**Finding the strain along [010] under uniaxial stress that gives LuAlGaInO6 (Cm) a chosen volume per atom**

This protocol describes a search for the strain along [010] under uniaxial stress at which the volume per atom of LuAlGaInO6 (Cm) equals 11.95 Å³ within 0.01 Å³. All runs use PBE in VASP. In this protocol, the allowed settings are fixed to -1.2, 0, +1.2 and +2.4 %. Intermediate settings cannot be run.

The first run, at 0 %, gives 11.87 Å³. Known from physics: stretching a crystal usually gives it more volume. With the current value too low, the search moves to +2.4 % and obtains 12.05 Å³.

A straight line through the last two runs reaches the target at about +1.1 %. The nearest available setting is +1.2 %, which gives 11.96 Å³. That is close enough to the target, and no further run is needed.